## Search over strain along [001] under uniaxial stress for a chosen band gap of Cd3HgSeS3 (Pm)

For Cd3HgSeS3 (Pm), the strain along [001] under uniaxial stress is varied until the band gap reaches 0.269 eV within 0.006 eV. Each run is a PBEsol calculation in VASP 6.6.1. No values are stored for settings other than -1.5, 0, +1.5 and +3 %.

The first run, at 0 %, gives 0.356 eV. This is too high, and one run does not show which way to go, so a second run follows at +3 %. It gives 0.272 eV. With the target of 0.269 eV met within the tolerance, the search ends.